The pressure required for a chosen lattice parameter c in Sc2GaInO6 (P-6m2)

The problem is to find the pressure at which the lattice parameter c of Sc2GaInO6 (P-6m2) reaches 11.85 Å, within 0.01 Å. Calculations with SevenNet-l3i5 in SevenNet 0.13.0 are used to answer it. Calculations are available only at the following settings: 0, 1.5, 3 and 6 GPa.

The first run, at 0 GPa, gives 12.04 Å. Because pressure usually shortens the lattice parameters, a result that is too high tells us on which side of the current setting to look. The next run uses 1.5 GPa and yields 11.99 Å. A linear estimate from the last two results places the target near 5.7 GPa. We therefore run at 6 GPa, the nearest setting available, and obtain 11.85 Å. This value is close enough to 11.85 Å, and the search is complete after three runs.